## Finding the biaxial strain in the (111) plane that gave BAs (zinc blende) a set strain normal to the plane

Goal: a strain normal to the plane of −0.173 % (within 0.040 %) for BAs (zinc blende), to be reached by adjusting the biaxial strain in the (111) plane. All runs used PBEsol in VASP 6.6.1. Runs were possible only at -1.6, -0.8, +0.8 and +1.6 %.

Run 1 was made at +1.6 % and gave −0.379 %. Since the value was too low and a crystal that is stretched in a plane usually gets thinner across it, the setting was moved to +0.8 %. That run gave −0.193 %. The result lay within the tolerance, so the search stopped there.